# The ionisation energy of films that contain nitrogen and how to select by it

In this exercise we search among 14 films that contain nitrogen for one whose ionisation energy is 3.058 eV within 0.200 eV. Each candidate is calculated in turn with HSE06 in VASP. For each candidate, the band gap has been calculated before, and we gather these values in the table below.

```json
[
  {"candidate": "ZrZnN2(11-20)", "crystal structure": "P3m1", "film": "9.8 Å", "band gap (eV)": 3.30},
  {"candidate": "CdSiN2(010)", "crystal structure": "Pna2_1", "film": "16.7 Å", "band gap (eV)": 2.72},
  {"candidate": "La2SeNF(110)", "crystal structure": "C2/m", "film": "15.1 Å", "band gap (eV)": 3.06},
  {"candidate": "MgCN2(11-20)", "crystal structure": "P6_3/mmc", "film": "8.1 Å", "band gap (eV)": 4.29},
  {"candidate": "Sr2NF(001)", "crystal structure": "Fd-3m", "film": "13.2 Å", "band gap (eV)": 1.68},
  {"candidate": "SiGeN2O(010)", "crystal structure": "Cc", "film": "8.5 Å", "band gap (eV)": 3.86},
  {"candidate": "Ba2ZnAsN(010)", "crystal structure": "P2_1/m", "film": "8.3 Å", "band gap (eV)": 1.34},
  {"candidate": "AlBPN(11-20)", "crystal structure": "P3m1", "film": "7.9 Å", "band gap (eV)": 2.60},
  {"candidate": "Mg3BN3(110)", "crystal structure": "P4/mmm", "film": "4.4 Å", "band gap (eV)": 2.03},
  {"candidate": "Mg3N2(11-20)", "crystal structure": "R-3c", "film": "10.8 Å", "band gap (eV)": 1.36},
  {"candidate": "ScGaN2(10-10)", "crystal structure": "R-3m", "film": "5.4 Å", "band gap (eV)": 1.82},
  {"candidate": "Ca2PN3(001)", "crystal structure": "Cmce", "film": "11.2 Å", "band gap (eV)": 3.46},
  {"candidate": "HC2N3(110)", "crystal structure": "Cmc2_1", "film": "3.9 Å", "band gap (eV)": 4.02},
  {"candidate": "TaNO(100)", "crystal structure": "P2_1/c", "film": "4.9 Å", "band gap (eV)": 2.16}
]
```

Earlier results give a useful hint here. For films that contain nitrogen, a larger band gap mostly goes together with a higher ionisation energy, so we can use the band gap of each candidate to guide the choice.

For CdSiN2(010), our first candidate, the result is 6.205 eV. The value lies above the target, so the next candidate should have a smaller band gap. We take Ba2ZnAsN(010), with 1.34 eV, and obtain 3.201 eV. We have therefore found the crystal we were looking for, after two runs in total.